This search covers 11 crystals of space group Imm2 and targets a shear modulus of 33 GPa within 3 GPa. The shear modulus is calculated for each candidate in turn, with PBE in the unnamed plane-wave code. The table below lists the volume per atom for every candidate, taken from earlier calculations.

```
candidate   volume per atom (Å³)
Si3Sn2                      26.2
YTiAl2O6                    10.0
ZnCd4Se5                    28.4
TiNb3N4                     10.7
ZnCd4S5                     24.7
Li4Ag4SO3                   15.8
YScInN3                     13.1
LuYAl2O6                    10.3
ZnCd4Te5                    34.8
PtSnSe2S2                   24.7
SrZrGa2Ag2                  22.2
```

For crystals of space group Imm2, earlier results suggest that the shear modulus is mostly lower where the volume per atom is larger, and the search follows this trend. Starting with YScInN3, we obtain a shear modulus of 95 GPa. The result is above the target. Next is SrZrGa2Ag2, with a larger volume per atom of 22.2 Å³, giving 31 GPa. The search ends here, since this crystal is the one that matches 33 GPa.